## Searching films with (001) faces that contain tellurium for a target band gap

Which of 12 films with (001) faces that contain tellurium has a band gap of 0.5 eV, within 0.1 eV? We calculate the band gap candidate by candidate with r2SCAN in VASP. For each candidate, the mean nearest-neighbour distance is known from earlier calculations. The table lists these values.

| candidate | crystal structure | film | mean nearest-neighbour distance (Å) |
|---|---|---|---|
| Pb4TeSe2S(001) | C2/m | 21.3 Å | 2.9147 |
| PbTe(001) | rock salt | 12.9 Å | 3.0644 |
| ReTeS(001) | F-43m | 15.0 Å | 2.4752 |
| Ta4InTe4Se4(001) | F-43m | 16.5 Å | 2.6098 |
| MgTe(001) | rock salt | 17.9 Å | 2.9013 |
| SrCaTe2(001) | – | 13 Å, Ca at the surface | 3.2216 |
| KNaTe(001) | Pnma | 9.2 Å | 3.1573 |
| RhAsTe(001) | P2_13 | 12.3 Å | 2.4962 |
| RhTe2(001) | Pa-3 | 9.6 Å | 2.6239 |
| SrTe(001) | – | 13 Å, Sr at the surface | 3.3176 |
| ReTe2(001) | Pa-3 | 6.5 Å | 2.6943 |
| Pb3TeSe2(001) | Immm | 6.6 Å | 3.0843 |

Among films with (001) faces that contain tellurium, a larger mean nearest-neighbour distance mostly goes with a larger band gap, according to earlier results. We use this to pick the next candidate. The search opens with SrCaTe2(001). Its band gap is 2.3 eV. Since the result is too high, we go to a smaller mean nearest-neighbour distance: ReTe2(001), at 2.6943 Å, gives 0.0 eV. The last two results define a line that meets the target at a mean nearest-neighbour distance of roughly 2.8089 Å. We choose MgTe(001), with 2.9013 Å, and get 1.1 eV. We end the search after three runs with no crystal found. Applied to the values obtained, the rule that guides the search requires a mean nearest-neighbour distance between 2.6943 Å and 2.9013 Å. All untried candidates lie outside this window. The closest value is ReTe2(001)'s, 0.0 eV.